Screening crystals that contain hafnium for a crystal with a given formation energy

We want to find, among 9 crystals that contain hafnium, one whose formation energy is −2.9046 eV/atom to within 0.0500 eV/atom. Each candidate is calculated in turn with PBE in GPAW.

We begin from the volume per atom of each candidate, known from earlier calculations and shown in the table below.

```json
[
  {"candidate": "HfTiCN", "structure": "C2/m", "volume per atom (Å³)": 11.2},
  {"candidate": "HfMoC", "structure": "P3m1", "volume per atom (Å³)": 14.2},
  {"candidate": "HfTa3Si2Ge2", "structure": "Pm", "volume per atom (Å³)": 16.6},
  {"candidate": "HfNiIr2Si4", "structure": "Pm", "volume per atom (Å³)": 14.8},
  {"candidate": "BaHfAl4", "structure": "F-43m", "volume per atom (Å³)": 21.2},
  {"candidate": "HfVAsP", "structure": "Imm2", "volume per atom (Å³)": 16.9},
  {"candidate": "HfGeN2O", "structure": "Cm", "volume per atom (Å³)": 16.1},
  {"candidate": "HfV", "structure": "WC type", "volume per atom (Å³)": 18.7},
  {"candidate": "ZrHfTiGeO8", "structure": "I-4", "volume per atom (Å³)": 10.8}
]
```

In earlier results for crystals that contain hafnium, the volume per atom and the formation energy mostly rise together, those with a larger volume per atom having a higher formation energy. We follow this trend in choosing.

The search opens with HfVAsP, whose formation energy is −0.7486 eV/atom. The result is too high. Following the rule of thumb, we pick ZrHfTiGeO8, which has a smaller volume per atom of 10.8 Å³, and obtain −2.8819 eV/atom. This is the crystal we wanted, and the search ended after two runs.